**On the biaxial strain in the (0001) plane required for a given density of AlSb (wurtzite)**

To find the biaxial strain in the (0001) plane at which AlSb (wurtzite) has a density of 4.169 g/cm³ (within 0.020 g/cm³), I ran a series of PBE+D4 calculations in CP2K. Runs are possible at -2.4, -1.2, 0, +1.2 and +2.4 % and at no other settings.

At 0 %, the calculation gives 4.240 g/cm³.

Because stretching a crystal usually lowers its density, and the current value is too high, the appropriate next step is +2.4 %. The run there gives 4.086 g/cm³.

A straight line through the last two runs reaches the target at about +1.1 %. The nearest available setting is +1.2 %, which gave 4.162 g/cm³.

This agrees with 4.169 g/cm³ within the tolerance, so no further runs are needed.